Calculations with PET-OMat-S in UPET are used to locate the thickness of a film with (110) faces at which the surface energy of SrTe (rock salt) equals 0.533 J/m² to within 0.006 J/m². Runs are available only at 4.7, 9.4, 14 and 18.7 Å.

Run 1 at 4.7 Å: 0.452 J/m². The starting run, at the edge of the range, returned a value below the target. This leaves settings on a single side. The run with 14 Å follows and yields 0.559 J/m². The target falls between 4.7 Å and 14 Å. A run at 9.4 Å gives 0.537 J/m². The value falls inside the tolerance, and the search ends here.

The following table gives every run in the sequence in which it was carried out.

```
thickness (Å)  surface energy (J/m²)
4.7                            0.452
14                             0.559
9.4                            0.537
```